Among 14 crystals of space group P-43m, one with a volume per atom of 13.6 Å³, within 0.8 Å³, was searched for by calculating candidates one by one with PBE in the unnamed plane-wave code. The table below lists the known mean atomic mass of each candidate.

\begin{tabular}{lr}
\hline
candidate & mean atomic mass (u) \\
\hline
CrAl3N4 & 24 \\
GaIn3P4 & 67 \\
Si5N3 & 23 \\
Be4S & 14 \\
B3As4 & 47 \\
BeCd3O4 & 51 \\
AlPd4 & 91 \\
ScH5 & 8 \\
Mg3ZnTe4 & 81 \\
CdHg3Se4 & 129 \\
Ga3AlAs4 & 67 \\
MoB3P4 & 32 \\
HfWS4 & 82 \\
Cd4O3 & 71 \\
\hline
\end{tabular}

In earlier results for crystals of space group P-43m, those with a higher mean atomic mass were mostly found to have a larger volume per atom, and the candidates were selected accordingly. With Cd4O3 as the first candidate, the volume per atom is 17.1 Å³. Being too high, the value calls for a lower mean atomic mass. For BeCd3O4, with 51 u, the result is 13.6 Å³. With this result within the tolerance, the crystal meets the target of 13.6 Å³, and no further candidates were examined.